# Exercise: adjusting the share of Ge replaced by Si to set the lattice parameter a of Ge (diamond)

Using GPAW with PBEsol, we search for the share of Ge replaced by Si at which the lattice parameter a of Ge (diamond) equals 5.588 Å within 0.010 Å. The runs are restricted to 0, 37.5, 50, 87.5 and 100 %, and no other settings can be used.

The first run, at 0 %, gives 5.688 Å. At the extreme setting the value is too high. With no setting further out to try, the search has to continue on the opposite side, and 50 % is the next candidate. Its result is 5.558 Å.

A linear estimate from the last two runs puts the target at about 38 %. The nearest setting we can use is 37.5 %, giving 5.588 Å. As this falls within the tolerance, we stop the search, having made three runs in total.